My aim was to find a crystal among 8 films that contain palladium with a maximum atomic spin moment of 1.99 μB, allowing a deviation of 0.09 μB. Each candidate was calculated separately with LDA in SIESTA. Before these calculations, I had relaxed the crystal structures with PBE. Earlier calculations give the density of states near the Fermi level for every candidate. I list them below.

```
candidate     crystal structure                    film  DOS within 0.2 eV of the Fermi level (states/eV per atom)
MnZnPd4(010)             P2_1/m                   8.3 Å                                                      0.356
Co2Pd(11-20)          CdI2 type                   5.3 Å                                                      1.135
Fe6CoPd(010)                  –  8 Å, Pd at the surface                                                      1.007
NiPd5(10-10)              P-3m1                   9.6 Å                                                      2.026
Fe2CoPd(110)             P4/mmm                   7.8 Å                                                      0.905
CoPd(11-20)                R-3m                   5.4 Å                                                      1.373
Ni2Pd(11-20)                  –  8 Å, Pd at the surface                                                      1.994
FePd(11-20)                R-3m                   5.4 Å                                                      0.923
```

My choice was guided by a trend in earlier results for films that contain palladium: those with a higher density of states near the Fermi level mostly have a smaller maximum atomic spin moment.

I started with NiPd5(10-10), which gave 0.88 μB.

Because the result was too low, I looked for a lower density of states near the Fermi level and chose CoPd(11-20) at 1.373 states/eV per atom. I got 2.04 μB.

This crystal is the one I was looking for, so the search ended there.